Search among crystals of two elements for a target band gap

Which of 9 crystals of two elements has a band gap of 8.63 eV, within 0.20 eV? Candidates were calculated one at a time with HSE12 in VASP. Relaxation of the structures had been done with r2SCAN, ahead of the calculations listed here. Each candidate's mean atomic mass, known beforehand, is given in the table below.

| candidate | structure | mean atomic mass (u) |
|---|---|---|
| PbF2 | fluorite | 81.73 |
| BiTe | zinc blende | 168.29 |
| Al2Ru | Fddd | 51.68 |
| BeTe | NiAs type | 68.31 |
| BaSi2 | P4_332 | 64.50 |
| Mg2Si | antifluorite | 25.56 |
| FeO | rock salt | 35.92 |
| HgSe | rock salt | 139.78 |
| SiO2 | Pbca | 20.03 |

The candidates were ordered using earlier results for crystals of two elements: in those, a higher mean atomic mass mostly meant a smaller band gap.

The calculation for BiTe, taken first, gave 0.00 eV.

Too low, so the search moved to a lower mean atomic mass, choosing FeO at 35.92 u. It gave 0.00 eV.

Since the value fell short of the target, SiO2, with its lower mean atomic mass of 20.03 u, was taken next, giving 8.62 eV.

This crystal met the target within the tolerance, so the search ended here.